The task: find the strain along [010] under uniaxial stress at which Si2GeN4 (Pm) has a band gap of 3.390 eV, within 0.008 eV. We calculate with PBE in VASP. Here the calculation accepts only a few settings, namely 0, +0.5, +1 and +1.5 %.

A first calculation at 0 % gives 3.496 eV. Our first choice is the setting at one end of the range, and the result is too high. Only one side is left to search. We continue with +0.5 %, which gives 3.444 eV. A straight line through the last two runs reaches the target at about +1.02 %. The nearest available setting is +1 %, which gives 3.390 eV. With this value inside the tolerance, the search is complete after three runs.